We search 11 selenium-doped crystals for one with a change in volume per atom of 3.0 % to within 0.2 %. Candidates are calculated one after another using r2SCAN in the unnamed plane-wave code. The table below lists the distance to the site's neighbours of the candidates, as obtained in earlier calculations.

\begin{tabular}{lrrr}
\hline
candidate & crystal structure & defect & mean distance to neighbours (Å) \\
\hline
AlP & zinc blende & Se-doped, cell of 54 atoms & 2.55 \\
NbN & NiAs type & Se-doped, cell of 36 atoms & 2.41 \\
AlGaInSb3 & Cm & Se-doped, cell of 36 atoms & 2.70 \\
HfN & NiAs type & Se-doped, cell of 48 atoms & 2.49 \\
SnS & Pnma & Se-doped, cell of 32 atoms & 2.75 \\
Zr3O & P6\_322 & Se-doped, cell of 24 atoms & 2.57 \\
RuO2 & P4\_2/mnm & Se-doped, cell of 24 atoms & 2.23 \\
WP2 & Cmc2\_1 & Se-doped, cell of 36 atoms & 2.27 \\
Ga7InP8 & I-4m2 & Se-doped, cell of 32 atoms & 2.56 \\
LaBr3 & P6\_3/m & Se-doped, cell of 24 atoms & 3.47 \\
AlN & wurtzite & Se-doped, cell of 48 atoms & 2.32 \\
\hline
\end{tabular}

Among selenium-doped crystals, a larger distance to the site's neighbours has mostly gone together with a smaller change in volume per atom in earlier results, and the choice of candidates is guided by this.

A first calculation for Se-doped AlP yields 0.7 %. This is too low, so a crystal with a smaller distance to the site's neighbours comes next: Se-doped RuO2, whose distance to the site's neighbours is 2.23 Å. It gives 5.4 %. From the last two results, a linear estimate suggests a distance to the site's neighbours of about 2.39 Å. We therefore calculate Se-doped NbN, whose distance to the site's neighbours of 2.41 Å is the closest left, and obtain 3.8 %. A linear estimate from the last two results places the target near a distance to the site's neighbours of 2.50 Å. The closest remaining candidate is Se-doped HfN (2.49 Å), which yields 2.9 %. With this result, the crystal sought has been found, after four runs in total.